# Which of the crystals that contain iron meets a set elastic constant C12

Which of 9 crystals that contain iron has an elastic constant C12 of 195.08 GPa, within 3.00 GPa? To answer this, r2SCAN calculations in GPAW 26.7.0 were run for one candidate at a time. Values of volume per atom for all candidates were available from earlier calculations and are tabulated below.

| candidate | structure | volume per atom (Å³) |
|---|---|---|
| TiFeTe | half-Heusler | 16.653 |
| FePd3 | Cu3Au type | 14.503 |
| NbFeBi | half-Heusler | 18.467 |
| GaFe3 | Cu3Au type | 12.214 |
| NbFeP | half-Heusler | 14.140 |
| FeNi3 | Cu3Au type | 10.901 |
| NbFeSb | half-Heusler | 17.352 |
| TaFeSb | half-Heusler | 17.290 |
| FeCo | WC type | 10.010 |

The choice of candidates followed a trend seen in earlier results for crystals that contain iron: where the volume per atom was larger, the elastic constant C12 was mostly lower.

1. First, FeNi3 was calculated. Its elastic constant C12 came out as 167.31 GPa.
2. Below target, so the search moved to a smaller volume per atom: FeCo (10.010 Å³) gave 194.94 GPa.

With this result inside the tolerance, the crystal was identified and no further candidates were examined. The search used two runs.